At what biaxial strain in the (001) plane does LaPd3 (Cu3Au type) have a volume per atom of 17.9 Å³, to within 0.1 Å³? I find out with calculations in UPET, using PET-MAD-S 1.6. For this question I am restricted to runs at -3, -2, -1 and 0 %.

Beginning with 0 %, I get 18.5 Å³.

Because stretching a crystal usually gives it more volume, a value that is too high tells me which side to search. I choose −1 % and obtain 18.3 Å³.

A linear estimate from the last two runs puts the target near −3.0 %. I run at −3 %, the closest available setting, and get 17.9 Å³.

This result lies close enough to 17.9 Å³, and the search ends after three runs.